Calculations with MACE, using MACE-MPA-0, are employed to determine the share of Si replaced by Sn at which the volume per atom of MgSiN2 (P3m1) equals 14.05 Å³ to within 0.20 Å³. Calculations are, however, available only at 0, 25, 50, 75 and 100 %, so the answer must be drawn from these settings alone.

The first run, at 75 %, gives 13.51 Å³.
As the value is below the target and the direction is not yet known, a second point is taken at 25 %, giving 11.96 Å³.
A linear estimate from the last two points places the target near 92 %, so the next run is at 100 %, the closest setting available. It gives 14.50 Å³.
Between the neighbouring settings 75 % and 100 % the result passes through the target of 14.05 Å³, but neither setting brings it within the tolerance. The nearest result is that of 100 %, namely 14.50 Å³. Interpolating linearly, the target would be reached at approximately 89 %.